The question is which biaxial strain in the (0001) plane brings the volume per atom of CsMgCl3 (P6_3/mmc) to 28.7 Å³, within 0.1 Å³. It is answered by PBE calculations carried out with VASP. Runs are available at -3.6, -2.4, -1.2 and 0 % and at no intermediate or further settings.

The first run, at 0 %, gives 30.1 Å³. So far the result is too high. From physics, stretching a crystal usually gives it more volume. Accordingly, -1.2 % was run next, and it gave 29.4 Å³. From the last two runs, a linear estimate gives roughly -2.4 %. The next run is therefore at -2.4 %, the nearest possible setting, and gives 28.7 Å³. This is within the tolerance, so the search ends after three runs.